The question is which of 10 films with (11-20) faces that contain selenium has an ionisation energy equal to 4.623 eV to within 0.050 eV. Candidates are calculated one after another with PBE, using CP2K. The crystal structures were relaxed beforehand with PBEsol. Earlier calculations give the following values of band gap for the candidates.

```
candidate          crystal structure                    film  band gap (eV)
Ge2SnTe2Se(11-20)               P3m1                   8.3 Å          0.663
ZnSe(11-20)                 wurtzite                   6.0 Å          2.362
SnPb4Se5(11-20)                 R-3m                   8.6 Å          0.821
Hg2SeS(11-20)                   P3m1                   4.3 Å          1.518
Zn3SeS2(11-20)                  P3m1                   7.7 Å          2.321
Cd2TeSe(11-20)                  P3m1                   4.4 Å          2.393
Zn5Se2S3(11-20)                  R3m                   5.8 Å          2.545
Y2SeC(11-20)                       –  7 Å, Se at the surface          0.780
Zn4CdSe5(11-20)                  R3m                   6.1 Å          1.940
SnPbTeSe(11-20)                  R3m                   4.4 Å          1.106
```

The choice is guided by earlier results for films with (11-20) faces that contain selenium: in these, the ionisation energy is mostly higher where the band gap is larger.

For Zn4CdSe5(11-20), the first crystal calculated, the ionisation energy comes out as 5.566 eV. Above target. Selecting a smaller band gap: SnPbTeSe(11-20), band gap 1.106 eV, result 4.603 eV. The value lies within the tolerance around the target of 4.623 eV, so this crystal is the one sought.